**The minimum direct gap of crystals that contain barium and the search for a specified value**

This search examines 15 crystals that contain barium for a minimum direct gap of 0.759 eV, with a tolerance of 0.100 eV. Each candidate is calculated individually with PBEsol, using VASP 6.6.1. The geometries were taken from an earlier relaxation with r2SCAN. As a basis for the selection, the table lists the previously known mean atomic mass of each candidate.

```
candidate,structure,mean atomic mass (u)
BaZrO3,cubic perovskite,55.3
BaTi3Pb2O9,Cmmm,56.0
Ba3SrH6Se12N2,P-6,61.7
BaSrHfSnO6,Pmmm,61.8
Ba3HfTi2O9,P4mm,55.3
Ba4SrSn5O15,P4/mmm,58.8
Ba3Zr2S7,I4/mmm,68.2
BaZrO3,I4/mcm,55.3
Ba2HfPbO6,P4/mmm,75.6
Ba3Nb2O8,R-3m,55.8
Ba2NbBiO6,Amm2,67.3
Ba2TiPbO6,Amm2,62.6
BaSr2Ti3O9,Cmmm,40.0
Ba2TiSnO6,Pmm2,53.7
BaSrZr2O6,Pmm2,50.3
```

In earlier results for crystals that contain barium, the crystals with a higher mean atomic mass mostly have a smaller minimum direct gap. The search makes use of this.

BaSrHfSnO6 is calculated first. Its minimum direct gap is 3.530 eV. This is too high, so a crystal with a higher mean atomic mass is taken next. The choice is Ba2HfPbO6, with a mean atomic mass of 75.6 u, and it gives 0.787 eV. The search among the crystals is therefore complete, with this crystal meeting the target of 0.759 eV.